To find the pressure that brings the effective electron mass of LiF (rock salt) to 1.04 mₑ (within 0.01 mₑ), I ran a series of LDA calculations in SIESTA. For this I'm restricted to runs at 0, 5, 10 and 20 GPa.

First I tried 5 GPa. That gives 0.87 mₑ. The value is below the target, and with a single point I can't tell the direction, so I tried 0 GPa next, which gives 0.81 mₑ. A linear estimate from the last two runs gives roughly 19.2 GPa, so the next run was at 20 GPa, the closest I can do, with 1.04 mₑ. 20 GPa meets the target with 1.04 mₑ, so I stopped there after three runs.